Which pressure gives VB2 (P6/mmm) a maximum zone-centre phonon frequency without LO shift of 943.9 cm⁻¹? A deviation of up to 3.0 cm⁻¹ is accepted. The maximum zone-centre phonon frequency without LO shift is calculated with PBEsol in Quantum ESPRESSO. The available settings are 0, 5, 10 and 15 GPa. No others can be computed.

A first calculation at 15 GPa gives 999.0 cm⁻¹.

The value from the first run is too high. That run used an extreme setting, so every remaining setting lies on one side. We try 5 GPa next and get 962.7 cm⁻¹.

Assuming a straight line through the last two runs, the target falls at about −0.2 GPa. The nearest setting, 0 GPa, gives 943.2 cm⁻¹.

That is within the tolerance, so no further run is needed. Total: three runs.